I wanted one of 13 point defects in crystals that contain silicon with a maximum gap near the Fermi level of 5.084 eV, within 0.200 eV. The candidates were calculated one by one with PBE in Quantum ESPRESSO 7.5. From earlier calculations we already know the distance to the site's neighbours of every candidate:

| candidate | crystal structure | defect | mean distance to neighbours (Å) |
|---|---|---|---|
| Si4SnC5 | P3m1 | 5% B | 1.9731 |
| HfSi2SnO8 | I-4m2 | Ge-doped, cell of 48 atoms | 2.1945 |
| SiO2 | P3_121 | 16.7% Al | 1.7465 |
| Si3N4 | I-43d | 12.5% O | 1.8278 |
| Y2Si3N4O3 | P-42_1m | Al-doped, cell of 48 atoms | 1.8682 |
| Si2GeN4 | I-42d | C-doped, cell of 28 atoms | 1.8617 |
| SiC | P6_3mc | 6.25% B, +4.5% biaxial strain in the (0001) plane | 1.9962 |
| Ge2SiN4 | P2_1/m | O-doped, cell of 28 atoms | 1.8890 |
| SiGeO4 | Cc | 16.7% Al | 1.7508 |
| ZrSi5C6 | R3 | 4.17% N | 2.0377 |
| Hf3Si3N8 | R-3m | O-doped, cell of 28 atoms | 2.1113 |
| Si2N2O | Cmc2_1 | Al-doped, cell of 30 atoms | 1.8274 |
| TiSiC2 | R3m | Nb-doped, cell of 28 atoms | 2.0453 |

What helps here is that, in earlier results for point defects in crystals that contain silicon, a larger distance to the site's neighbours has mostly come with a smaller maximum gap near the Fermi level. So the distance to the site's neighbours can guide which one to check. First up: C-doped Si2GeN4, with a maximum gap near the Fermi level of 1.460 eV. That's below the target. Next is SiO2 with 16.7% Al, whose distance to the site's neighbours is smaller at 1.7465 Å, and it gives 5.082 eV. This one meets the target of 5.084 eV, so the search ends here after two runs.